## Protocol: the pressure needed for a target elastic constant C44 of Ag (fcc)

Using UPET with PET-OMAD-S, I determine at which pressure the elastic constant C44 of Ag (fcc) is 71 GPa, to within 1 GPa. The set of settings I can compute is fixed to 0, 3, 6 and 9 GPa, and no other setting can be checked.

I start at 0 GPa. The result is 54 GPa. Because the starting setting was already at the edge of the range and its result was too low, the search can only move in one direction. I take 6 GPa and obtain 66 GPa. The linear estimate from the last two runs is about 8.5 GPa. The closest setting is 9 GPa. It gives 71 GPa. The result lies within the tolerance. I end the search after three runs.